For B2PN (single layer), the strain along a shortest lattice vector under uniaxial stress is varied until the band gap comes to 1.865 eV, within 0.020 eV. The calculations use PBE in GPAW 26.7.0. The available settings are -1.6, -0.8, 0, +0.8 and +1.6 %, and runs at any other setting are not possible.

At 0 %, the result is 1.731 eV. This is below the target. One run does not show which way to go, so a second run is made at -0.8 %. It gives 1.605 eV.

From the last two runs, a linear estimate gives roughly +0.85 %. The closest setting that can be used is +0.8 %. It yields 1.851 eV. This matches the target within tolerance. Three runs in total.